### Choosing among point defects in crystals that contain carbon by their maximum gaps near the Fermi level

Among 10 point defects in crystals that contain carbon, we look for one with a maximum gap near the Fermi level within 0.10 eV of 1.37 eV. Calculations with LDA in VASP 6.6.1 are run for one candidate at a time.

We begin from earlier calculations, which give the following distance to the site's neighbours for the candidates.

| candidate | crystal structure | defect | mean distance to neighbours (Å) |
|---|---|---|---|
| GeC7 | P-43m | P-doped, cell of 64 atoms | 1.72 |
| HfSiC2 | R3m | N-doped, cell of 28 atoms | 2.02 |
| Si4SnC5 | Cm | P-doped, cell of 30 atoms | 2.16 |
| SiC | R3m | B-doped, cell of 40 atoms | 1.94 |
| Al2CS | R3m | As-doped, −2% biaxial strain in the (0001) plane, cell of 28 atoms | 2.35 |
| Si2CO6 | C2 | Al-doped, cell of 36 atoms | 1.71 |
| TiGeC2 | P6_3mc | In-doped, cell of 32 atoms | 2.17 |
| LiAlC2O6 | R-3 | P-doped, cell of 40 atoms | 1.72 |
| TiSi3C4 | P3m1 | N-doped, cell of 32 atoms | 1.94 |
| C | diamond | Si-doped, cell of 54 atoms | 1.72 |

The choice is guided by earlier results for point defects in crystals that contain carbon, in which a larger distance to the site's neighbours mostly comes with a smaller maximum gap near the Fermi level. The first candidate is As-doped Al2CS, with a maximum gap near the Fermi level of 0.60 eV. The result is below the target. We therefore turn to a crystal with a smaller distance to the site's neighbours, namely In-doped TiGeC2 (2.17 Å), and obtain 0.65 eV. To bring the value up, we pick a crystal whose distance to the site's neighbours is smaller: N-doped HfSiC2, at 2.02 Å. The result is 1.24 eV. Since the value is too low, we choose B-doped SiC, whose distance to the site's neighbours is smaller, at 1.94 Å. Its result is 1.41 eV. No further crystals need to be checked, since this one is within the tolerance of the target.